For SiC (P6_3mc), I searched for the biaxial strain in the (0001) plane that gives a mean nearest-neighbour distance of 1.9108 Å within 0.0005 Å, using revPBE in GPAW. There are no runs outside 0, +0.5, +1 and +1.5 %, so intermediate settings cannot be checked.

The initial calculation at 0 % gives 1.9045 Å.

The value so far is too low. Since stretching a crystal usually moves its atoms apart, the next setting to try is +1 %, which gives 1.9138 Å.

From a linear estimate the target lies at about +0.68 %, so next is +0.5 %, the closest available. It gives 1.9108 Å.

That is close enough to 1.9108 Å to be within the tolerance, so no further runs are needed.

Each run mentioned above is listed below, in the order it was performed.

```
strain (%),mean nearest-neighbour distance (Å)
0,1.9045
1,1.9138
0.5,1.9108
```